## Pressure and the density of AgAuPd6Sn4 (P-3m1)

Search for the pressure that brings the density of AgAuPd6Sn4 (P-3m1) to 11.278 g/cm³, within 0.020 g/cm³. The values are calculated with PBE in Quantum ESPRESSO 7.5. Runs can be made only at 0, 1.5, 3 and 6 GPa. Settings in between cannot be run.

At 0 GPa, the first run gives 11.030 g/cm³. Because pressure raises the density and the current value is too low, the next setting to try is 1.5 GPa. This yields 11.164 g/cm³. A straight line through the last two runs reaches the target at about 2.8 GPa. The nearest available setting is 3 GPa. It gives 11.289 g/cm³. This lies within the tolerance. The search ends.